In this example we search for a value of the share of Bi replaced by Sb. At that value, the volume per atom of ZrCoBi (half-Heusler) should be 19.2 Å³, give or take 0.1 Å³. We use PET-OMat-S in UPET 0.3.1 for every run. Only the following settings can be chosen for a run: 0, 25, 50, 75 and 100 %.

At 50 %, the first calculation yields 19.5 Å³. The target is lower than this. With only one run, the direction is unknown. So we also calculate at 25 %, which yields 19.8 Å³. Draw a straight line through the last two runs. It reaches the target at about 75 %. The nearest available setting is 75 %, which gives 19.2 Å³. This is within the tolerance. So the search stops here.